SnS2 (CdI2 type): setting ionisation energy by number of layers

SnS2 (CdI2 type): the number of layers that gives an ionisation energy of 7.20 eV within 0.01 eV is sought. Each run uses HSE03 in VASP 6.6.1. The crystal structures used here had been relaxed with PBE+D3(BJ). Only 1, 2, 3 and 4 layers are open for calculation.

Starting at 4 layers: 7.10 eV. Starting at an end of the range gave a value that was too low. That leaves settings on one side only. The next run uses 3 layers and gives 7.14 eV. The last step helped but fell short. Going on to 2 layers gives 7.19 eV. That meets the target of 7.20 eV within tolerance. Search closed after three runs.